### Matching a required density of states near the Fermi level within films with (100) faces that contain silver

The task is to find which of 8 films with (100) faces that contain silver has a density of states near the Fermi level of 0.80 states/eV per atom, within 0.04 states/eV per atom. We calculate the density of states near the Fermi level one candidate at a time with PBE in GPAW 26.7.0. Earlier calculations give the mean nearest-neighbour distance of each candidate, as listed below.

| candidate | crystal structure | film | mean nearest-neighbour distance (Å) |
|---|---|---|---|
| Cu2AgSn(100) | P2_1/m | 10.0 Å | 2.646 |
| Hf4InAg(100) | C2/m | 5.8 Å | 2.983 |
| Y3Ag2(100) | P4/mbm | 4.2 Å | 2.997 |
| AgTe2Se(100) | I4/mmm | 8.8 Å | 2.831 |
| TiAg(100) | P4/nmm | 8.7 Å | 2.776 |
| Li2Ag5(100) | C2/m | 14.6 Å | 2.806 |
| CaYAgGe(100) | C2/m | 16.6 Å | 2.886 |
| Co2Cu4Ag(100) | C2/m | 5.3 Å | 2.475 |

For films with (100) faces that contain silver, earlier results link a larger mean nearest-neighbour distance to a higher density of states near the Fermi level in most cases, and the search follows this trend.

The search begins with Hf4InAg(100). Its density of states near the Fermi level comes out at 2.48 states/eV per atom. Above target. Next comes Cu2AgSn(100), with a smaller mean nearest-neighbour distance (2.646 Å), and the result is 0.36 states/eV per atom. From the last two results, a linear estimate gives a mean nearest-neighbour distance of about 2.716 Å. The closest candidate left is TiAg(100) (2.776 Å), which gives 0.91 states/eV per atom. After three runs, the search stops with no hit. The rule that guides it points to a mean nearest-neighbour distance from 2.646 Å to 2.776 Å, and the remaining candidates all lie outside that window. TiAg(100) comes closest, with 0.91 states/eV per atom.